# Searching crystals that contain oxygen for a given effective electron mass

The search covers 11 crystals that contain oxygen, looking for an effective electron mass of 0.56 mₑ give or take 0.04 mₑ. Each candidate is calculated in turn, with HSE06 in the unnamed code. The minimum direct gap of every candidate is already known from earlier calculations. The values are these.

```
candidate	minimum direct gap (eV)
ZnO (P6_3mc)	2.400
ScAlIn2O6 (C2/m)	3.244
LuScB2O6 (R-3)	6.589
BaCaTi2O6 (Pmm2)	3.977
Ba3ZnP2O (P4/mmm)	1.240
HfO2 (P4_2/nmc)	6.412
BaTiAl2O6 (R32)	3.094
ZrSnPb2O6 (Pmm2)	3.956
BaTiO3 (R3m)	4.553
SnO2 (rutile)	2.927
Na2BiSbO4 (C2)	2.209
```

Earlier results suggest a rule for crystals that contain oxygen. Those with a larger minimum direct gap mostly show a larger effective electron mass, and the next candidate is picked accordingly.

Starting with LuScB2O6, the result is 1.63 mₑ. Too high. The next candidate should have a smaller minimum direct gap, so ZnO (2.400 eV) is tried. It gives 0.24 mₑ. Joining the last two points with a straight line gives a minimum direct gap near 3.364 eV. ScAlIn2O6, with 3.244 eV, is nearest among the rest and gives 0.33 mₑ. Too low. The next candidate should have a larger minimum direct gap, so BaCaTi2O6 (3.977 eV) is tried. It gives 0.73 mₑ. Linear estimate from the last two results: a minimum direct gap of about 3.665 eV. The closest remaining candidate is ZrSnPb2O6, at 3.956 eV. It gives 0.35 mₑ. The search stops here without a result. The target was 0.56 mₑ. Going by the rule and the values gathered, the minimum direct gap should lie between 3.956 eV and 3.977 eV, yet no candidate still to be tried falls within those bounds. BaCaTi2O6 came closest, at 0.73 mₑ.